Which of 10 films that contain oxygen has a net spin moment per atom of 0.351 μB, within 0.030 μB? To answer this, the net spin moment per atom is calculated for one candidate at a time with LDA in SIESTA. The geometries were taken from an earlier relaxation with PBEsol. The table below gives the density of states near the Fermi level of each candidate, taken from earlier calculations.

```
candidate,crystal structure,film,DOS within 0.2 eV of the Fermi level (states/eV per atom)
Fe2O3(0001),R-3c,6.6 Å,0.84
ZnCoSO(11-20),P3m1,5.2 Å,0.62
SrVPbO4(001),–,"13 Å, Pb at the surface",0.39
NbVO4(100),P-42_1m,9.4 Å,0.49
Sr2CoCu2S2O2(100),I4/mmm,7.6 Å,0.44
Ba2CoAg2Se2O2(100),I4/mmm,6.0 Å,0.44
Co3PdPt2O6(010),C2/m,12.7 Å,0.46
CrCo2Pd3O6(010),C2/m,12.8 Å,0.54
CoPtO2(11-20),R-3m,8.4 Å,0.66
Li4VNiO4F2(100),–,"9 Å, Ni at the surface",0.37
```

Earlier results for films that contain oxygen show that those with a higher density of states near the Fermi level mostly have a larger net spin moment per atom. This trend, which holds for films that contain oxygen, guides the choice of candidates. The first candidate is ZnCoSO(11-20), with a net spin moment per atom of 0.747 μB. Too high, so the search moves to a lower density of states near the Fermi level. Ba2CoAg2Se2O2(100), at 0.44 states/eV per atom, yields 0.244 μB. The last two results, taken on a straight line, point to a density of states near the Fermi level of about 0.48 states/eV per atom. Of those still untried, NbVO4(100) (0.49 states/eV per atom) lies closest, and it gives 0.332 μB. This is the crystal sought, as its value is close enough to 0.351 μB.